We searched for the pressure at which the lattice parameter a of SiGeSn2Se8 (P-1) equals 6.3012 Å to within 0.0100 Å. All runs used PET-OMAD-S as implemented in UPET 0.3.1. Runs can be performed at 0, 1, 2 and 4 GPa, and at no other setting.

The first run, at 0 GPa, gave 6.3572 Å. So far the result is too high. It is known that pressure usually shortens the lattice parameters. The search therefore moves to 2 GPa. There the value is 6.2407 Å.

A straight line through the last two runs reaches the target at about 1.0 GPa. The nearest available setting is 1 GPa, which gave 6.2947 Å. This meets the tolerance. In total, the search required three runs.